## Identification of a crystal with a specified static permittivity among crystals with the half-Heusler structure

This search concerns 10 crystals with the half-Heusler structure, of which one with a static permittivity within 0.40 of 25.24 is to be found. Each candidate is evaluated separately in VASP with LDA. The following values of band gap were taken from earlier calculations on the candidates.

```
candidate  band gap (eV)
TiPtGe             0.875
HfPtSi             1.377
ZrPtGe             1.281
TiPtSn             0.804
CaClF              6.032
HfPtSn             0.967
HfPtGe             1.223
BaClF              5.767
HfRhSb             1.198
TiPtSi             0.881
```

Earlier results for crystals with the half-Heusler structure show that those with a larger band gap mostly have a lower static permittivity. This is used to guide the choice of candidates. TiPtGe was calculated first and yielded 23.82. To bring the value up, the next pick had a smaller band gap. It was TiPtSn, whose band gap was 0.804 eV, and the result was 25.14. This is within the tolerance of the target, so this crystal is the one sought, and the search was ended after two runs.